Tuning the minimum direct gap of SiGe (zinc blende) by thickness of a hydrogen-capped film with (110) faces

The aim was to find the thickness of a hydrogen-capped film with (110) faces at which the minimum direct gap of SiGe (zinc blende) reached 2.86 eV, within 0.06 eV. This was done with HSE06 calculations in VASP. The crystal structures had been relaxed with PBE before these calculations were made. The calculations were restricted to the settings 4, 6, 7.9 and 9.9 Å, and no other values were accessible.

The first value obtained, at 9.9 Å, was 1.76 eV. Since the first run was at the limit of the range and gave too low a value, every remaining candidate lay on one side of it. The following run used 7.9 Å and returned 1.92 eV. That step moved towards the target without reaching it, and a run further on, at 6 Å, gave 2.23 eV. Since the last step had not gone far enough, the search continued in the same direction to 4 Å, which gave 2.90 eV. This met the target within the tolerance, which concluded the search.